### Searching bismuth-doped crystals for a target change in volume per atom

Among 10 bismuth-doped crystals, one with a change in volume per atom of 2.285 % is sought. The tolerance is 0.100 %. Candidates are calculated one after the other with PET-MAD-S 1.6 in UPET.

The table below shows the distance to the site's neighbours for each candidate. These values come from earlier calculations.

| candidate | crystal structure | defect | mean distance to neighbours (Å) |
|---|---|---|---|
| Al | fcc | Bi-doped, cell of 36 atoms | 3.00 |
| AgAu2Sn | P-6m2 | Bi-doped, cell of 32 atoms | 2.92 |
| Ge3Sn | P3m1 | Bi-doped, cell of 36 atoms | 2.82 |
| GaIn3GeTe5 | Imm2 | Bi-doped, cell of 30 atoms | 3.03 |
| SnPbTe2 | P4/mmm | Bi-doped, cell of 32 atoms | 3.20 |
| Si3Ge5 | P-43m | Bi-doped, cell of 32 atoms | 2.69 |
| NbMoN2 | P6_3/mmc | Bi-doped, cell of 32 atoms | 2.50 |
| CuAuSn2 | P-6m2 | Bi-doped, cell of 32 atoms | 2.93 |
| Ti2AlN | P6_3/mmc | Bi-doped, cell of 32 atoms | 2.73 |
| Si9Ge | I-4 | Bi-doped, cell of 40 atoms | 2.63 |

Earlier results cover bismuth-doped crystals. In them, a smaller change in volume per atom usually accompanies a larger distance to the site's neighbours. That trend guides which candidate comes next.

A first calculation for Bi-doped CuAuSn2 gives 0.838 %. That is too low. The next candidate has a smaller distance to the site's neighbours. It is Bi-doped Ti2AlN, with a distance to the site's neighbours of 2.73 Å. It gives 3.957 %. The last two results suggest, on a straight line, a distance to the site's neighbours of about 2.84 Å. The nearest candidate still open is Bi-doped Ge3Sn (2.82 Å). Its result is 2.287 %. It matches the target of 2.285 %. The search stops after three runs.